This search sought the strain along [100] under uniaxial stress giving AlB5P6 (Cm) a volume per atom of 13.43 Å³, within 0.01 Å³. All runs used GFN1-xTB with tblite. Runs were possible only at -1.6, -0.8, 0, +0.8 and +1.6 %.

Run 1 was made at +0.8 % and gave 13.52 Å³. The value so far was too high. Since stretching a crystal usually gives it more volume, the next run used 0 %, which gave 13.45 Å³. The value approached the target without reaching it, so −0.8 % was tried next. It returned 13.39 Å³. The target, 13.43 Å³, was bracketed by −0.8 % and 0 % but not reached within the tolerance by either. Of the two, 0 % was closer and gave 13.45 Å³. On a straight line between the results, the target fell at about −0.27 %.